# Matching a target effective electron mass in Sr2HfTiO6 (P4/mmm) by varying the biaxial strain in the (110) plane

The biaxial strain in the (110) plane is sought at which the effective electron mass of Sr2HfTiO6 (P4/mmm) reaches 0.61 mₑ, within 0.01 mₑ. This is answered by calculations with PBEsol in VASP. No settings other than 0, +1.5, +3 and +4.5 % can be used for the runs.

The first run is made at +3 %. It gives 0.68 mₑ.

This result is too high. To find the direction, a second run is needed. At +4.5 %, it gives 0.71 mₑ.

A straight line through the last two runs reaches the target at about -0.5 %. The nearest available setting is 0 %. It gives 0.61 mₑ.

This is within the tolerance, and the search ends.